Our question is this: which biaxial strain in the (001) plane brings the density of Al6CuPt2 (I4/mmm) to 6.690 g/cm³, to within 0.006 g/cm³? To find out, we run calculations with MACE-MPA-0 in MACE. For this question, the runs are limited to -0.75, 0, +0.75 and +1.5 %. Other settings cannot be computed here.

The calculation at +0.75 % comes first and gives 6.652 g/cm³. So far the value is too low. Here some physics helps: stretching a crystal usually lowers its density. Following that, we try 0 % and get 6.693 g/cm³. This falls within the tolerance, so the search is finished.